Strain along [001] under uniaxial stress needed to reach a target mean nearest-neighbour distance for ZrN (rock salt)

Using SevenNet 0.13.0 with SevenNet-l3i5, we look for the strain along [001] under uniaxial stress at which the mean nearest-neighbour distance of ZrN (rock salt) comes to 2.2896 Å, to within 0.0030 Å. Sampling is restricted to -2.4, -1.6, -0.8 and 0 %, with nothing in between.

Starting at 0 % yields 2.3073 Å. The value so far is too high. Since stretching a crystal usually moves its atoms apart, the next run moves to −0.8 %, which gives 2.2888 Å. The target of 2.2896 Å is met within the tolerance, and the search is complete after two runs. Between the runs, an interpolation places exactly 2.2896 Å at about −0.765 %.